Which pressure gives ZnCd4HgS6 (Cm) a mean nearest-neighbour distance of 2.488 Å, within 0.003 Å? Runs with SevenNet-0 in SevenNet are used to find it. Runs are available only at 0, 1, 2, 3 and 4 GPa.

The search starts at 0 GPa. The result is 2.503 Å. The last result was too high. The next setting was chosen on the side indicated by a known effect. That effect is that pressure usually brings the atoms closer together. With 2 GPa, the value is 2.476 Å. A linear estimate from the last two runs puts the target near 1.1 GPa. The closest setting is 1 GPa, which gives 2.489 Å. This is within the tolerance of the target, so the search stops.